We determine the share of La replaced by Sc for which the lattice parameter b of LaSiGe (I-4m2) equals 5.83 Å within 0.04 Å, and we do so by running PBE calculations in VASP. We can only run the calculations at 0, 25, 50, 75 and 100 %.

We begin with a run at 0 %, which gives 6.06 Å.
I start at one end of the range, and the result is too high. This leaves settings on one side only. With 25 %, the value becomes 5.86 Å.
The search stops here, with two runs in total, because this value matches 5.83 Å closely enough.